The task is to determine the thickness of a film with (10-10) faces that brings the ionisation energy of GaSb (wurtzite) to 4.452 eV within 0.020 eV. All runs use WC in GPAW 26.7.0. The geometries used here come from an earlier relaxation with r2SCAN. Calculations can be carried out for 3.7, 7.5, 11.2 and 14.9 Å only, and at no other setting.

A first calculation at 11.2 Å returns 4.515 eV. With the value too high and no direction yet known, the next setting is 3.7 Å. Result: 5.001 eV. The last step went in the wrong direction. The next run is at 14.9 Å, on the other side. It gives 4.465 eV. The result meets the target of 4.452 eV within tolerance. The search ends after three runs.